### A screen of crystals that contain strontium for a chosen formation energy

This search asks which of 13 crystals that contain strontium reaches a formation energy of -0.929 eV/atom, within 0.100 eV/atom. The formation energy is computed for a single candidate at each step, with PBEsol in VASP. Here is the mean nearest-neighbour distance of each candidate, as found in earlier calculations.

\begin{tabular}{lrr}
\hline
candidate & structure & mean nearest-neighbour distance (Å) \\
\hline
BaSrBi3Sb3 & P-4m2 & 3.4780 \\
SrTi2PbO6 & I-42m & 2.0973 \\
SrFe2O3 & Cmmm & 2.0184 \\
Sr2In2O5 & Ima2 & 2.1635 \\
Sr2ZrMnO6 & P4/mmm & 2.0916 \\
SrCaSn2Se6 & Fm-3m & 2.8315 \\
SrTiNi2Bi2 & R3m & 2.5725 \\
Sr2MnNiO6 & P4/mmm & 2.0283 \\
SrPd2P2 & I4/mmm & 2.5212 \\
SrSn2As2 & R-3m & 2.8531 \\
Sr2CuAuO4 & C2/m & 2.0817 \\
SrGaCu2 & R-3m & 2.5933 \\
Sr3CdF8 & C2/m & 2.4125 \\
\hline
\end{tabular}

Earlier results give us a hint for crystals that contain strontium. Those whose mean nearest-neighbour distance is larger mostly have a formation energy that is higher, so we pick candidates with that in mind.

We start with SrGaCu2, whose formation energy comes out as -0.247 eV/atom. Too high. We move to Sr3CdF8, whose mean nearest-neighbour distance is smaller at 2.4125 Å, and get -3.502 eV/atom. Drawing a straight line through the two latest results suggests a mean nearest-neighbour distance of about 2.5554 Å. The closest remaining candidate is SrTiNi2Bi2 (2.5725 Å), which gives -0.395 eV/atom. A linear estimate from the last two results points to a mean nearest-neighbour distance near 2.5450 Å. Among those left, SrPd2P2 is closest with 2.5212 Å, and its result is -0.894 eV/atom. This crystal is the one we were looking for, and the search stops here.